## The number of layers at which AlHO2 (Cmc2_1) reaches a target band gap

We want to find the number of layers at which the band gap of AlHO2 (Cmc2_1) reaches 4.25 eV, within 0.01 eV. We answer this with calculations using PBEsol in Quantum ESPRESSO 7.5. The structures used here come from an earlier relaxation with r2SCAN+D3(BJ). Only the following settings are possible for the runs: 1, 2, 3 and 5 layers.

At 2 layers, the first run gives 4.40 eV. The result is too high. One run is not enough to show the direction. So we also run at 5 layers, which gives 4.43 eV. The result moved away from the target. We turn around and run at 1 layer. It gives 4.24 eV. This is within the tolerance, and the search is finished.